Which of 15 films that contain aluminium has an ionisation energy of 5.523 eV, to within 0.070 eV? We calculate the ionisation energy with PBE in VASP, one candidate at a time. From earlier calculations, the candidates have these values of band gap:

| candidate | crystal structure | film | band gap (eV) |
|---|---|---|---|
| Al2SbAs(11-20) | R3m | 4.2 Å | 1.69 |
| AlGaInBSb4(010) | Cm | 4.3 Å | 1.10 |
| AlGa2N3(010) | Imm2 | 4.8 Å | 1.24 |
| Al2Ga2InAs5(010) | Cm | 6.2 Å | 0.41 |
| AlAgSeS(010) | Cc | 12.5 Å | 1.69 |
| Al2Ga2AsP3(11-20) | R3m | 9.8 Å | 0.98 |
| Al3GaPN3(11-20) | P3m1 | 5.0 Å | 1.14 |
| GaAlN2(100) | Pmn2_1 | 9.5 Å | 2.31 |
| Al2AsP(11-20) | R3m | 9.9 Å | 0.90 |
| BaAl2P2(11-20) | P6_3/mmc | 4.0 Å | 0.95 |
| LaAlO3(100) | I4/mcm | 10.8 Å | 3.76 |
| Al3B2As3P2(11-20) | R3m | 7.5 Å | 0.81 |
| ScAlO3(001) | C2/m | 17.3 Å | 3.39 |
| AlGaBiSb(11-20) | R3m | 9.0 Å | 0.57 |
| AlInO3(10-10) | P6_3/mmc | 11.4 Å | 1.19 |

We choose with a rule drawn from earlier results for films that contain aluminium: a larger band gap mostly means a higher ionisation energy. Our first choice is Al3B2As3P2(11-20). Its ionisation energy is 5.223 eV. The result lies below the target. We therefore move to AlInO3(10-10), with a larger band gap of 1.19 eV, and obtain 5.561 eV. This result is within the tolerance of the target value, so the search stops, having needed two runs.